We seek the strain along [010] under uniaxial stress that brings the density of ZrHfO4 (Pc) to 8.30 g/cm³. The tolerance is 0.01 g/cm³. Calculations use AM05 in VASP. Calculations are available only at -2, -1, 0, +1 and +2 %.

The search begins at 0 %, with a result of 8.34 g/cm³.

So far the value is too high. The next setting is +2 %, chosen because stretching a crystal usually lowers its density. It gives 8.27 g/cm³.

A straight line through the last two points meets the target near +1.1 %. We take +1 %, the nearest setting, which gives 8.31 g/cm³.

This value is close enough to 8.30 g/cm³. The search is complete after three runs.